At which biaxial strain in the (0001) plane does the volume per atom of Ge3Sn (P-3m1) reach 26.163 Å³, within 0.090 Å³? Calculations with PET-OMAD-S in UPET 0.3.1 answer this. The available settings are 0, +1.5, +3 and +4.5 %. Runs at other settings are not possible.

Run 1 at 0 %: 25.645 Å³. With the value too low, the search moves toward +1.5 % because stretching a crystal usually gives it more volume. That run gives 26.220 Å³. This is within the tolerance, so the search ends.